For TiAl (P4/mmm), the question is what share of Al replaced by Cu gives a lattice parameter c of 3.7478 Å, within 0.0100 Å. Runs at different settings were calculated in UPET with PET-OMAD-S. It should be kept in mind that runs are possible only at 0, 25, 50, 75 and 100 %.

The search starts at 50 %, where the result is 3.9581 Å. This is too high, and one run alone does not show which way to go, so a second run is made at 75 %. It gives 3.8237 Å. The last two results suggest, using a straight line, that the target lies at about 89 %. The run at 100 %, the nearest available setting, gives 3.7505 Å. This is within the tolerance of the target, so the search ends here.